Goal: a density of 11.260 g/cm³ for AuSn (NiAs type), within 0.010 g/cm³, set by biaxial strain in the (10-10) plane. All runs are r2SCAN calculations in VASP 6.6.1. Only the following settings are available for runs: 0, +1, +2 and +3 %.

The search begins at 0 %, with a result of 11.376 g/cm³.

The current value is too high, and stretching a crystal usually lowers its density. The search therefore moves to +1 %. The result there is 11.330 g/cm³.

Not far enough yet. A run further on, at +3 %, gives 11.165 g/cm³.

From a straight line through the last two points, the target lies near +1.8 %. At +2 %, the nearest setting, the result is 11.255 g/cm³.

The target is met within the tolerance, which ends the search.